For SnS2 (Fd-3m), which thickness of a film with (001) faces brings the electron affinity to 5.23 eV, within 0.02 eV? Each trial is a PW91 calculation in VASP. Before these calculations, the structures had been relaxed with PBE. The available settings are 5.3, 7.9, 10.6 and 13.2 Å. There are no runs at any other setting.

The first calculation, at 10.6 Å, yields 5.15 eV.

13.2 Å next, since the result is too low and a single run shows no direction. It gives 5.22 eV.

That is close enough to 5.23 eV, within the tolerance, so the search ends after two runs.